**Looking through crystals of four elements for the target minimum direct gap**

Goal: find which of 10 crystals of four elements has a minimum direct gap of 4.706 eV, within 0.100 eV. We calculate the minimum direct gap one candidate at a time with LDA in GPAW. We take structures that were relaxed beforehand with PBE, not with the method of these calculations.

The mean atomic mass is already known for every candidate:

\begin{tabular}{lr}
\hline
candidate & mean atomic mass (u) \\
\hline
HfTiGe2O6 (P4/mmm) & 46.76 \\
Cd2PbSe2S (I-4m2) & 103.67 \\
Hf2SiPbO8 (P2) & 60.02 \\
MgGeSn2O6 (R3) & 43.03 \\
Cs2Au2I3Cl3 (Fmm2) & 114.68 \\
InAgMo2O8 (I-4) & 45.22 \\
Lu2TaNbO8 (P2) & 62.65 \\
Al2Ga2InAs5 (Imm2) & 68.28 \\
Si4SN4O (Cm) & 21.64 \\
SrZnTeO (Cmcm) & 74.15 \\
\hline
\end{tabular}

For crystals of four elements, earlier results link a higher mean atomic mass to a smaller minimum direct gap in most cases. That guides which candidate comes next.

HfTiGe2O6 goes first, with a minimum direct gap of 1.601 eV. Too low. We pick Si4SN4O with a lower mean atomic mass of 21.64 u and obtain 4.733 eV. That settles it. This crystal is the one sought, found after two runs.